# Ge4Se3S (Pm): adjusting biaxial strain in the (001) plane to reach a target band gap

This search concerns Ge4Se3S (Pm): which biaxial strain in the (001) plane gives a band gap of 0.39 eV, within 0.02 eV? Each run is an LDA calculation in GPAW. Before these calculations, the structures were relaxed with rev-vdW-DF2. The settings available for the runs are -2.4, -1.6, -0.8 and 0 %, and no others.

The first run, at 0 %, gives 0.70 eV.

The value from the first run, made at the extreme setting, is too high. With only one direction left, we take -1.6 % next. The result is 0.39 eV. That is within the tolerance, and the search ends after two runs.